### Finding the biaxial strain in its plane that gives GaInSe2 (single layer) a chosen film height

We want to find the biaxial strain in its plane at which GaInSe2 (single layer) has a film height of 5.093 Å, give or take 0.006 Å. To do so, we run calculations with PBE in GPAW. It helps to keep in mind that the calculations cover just -1.5, -0.75, 0, +0.75 and +1.5 %, and nothing beyond these settings.

The search opens at 0 %, with a result of 5.125 Å.

That is too high, and a single run does not show which way to move, so a second run is made at −1.5 %. It gives 5.181 Å.

Drawing a straight line through the two most recent results points to about +0.86 %. We take the closest setting, +0.75 %, and get 5.097 Å.

That result lies within the tolerance, and the search ends here, after three runs.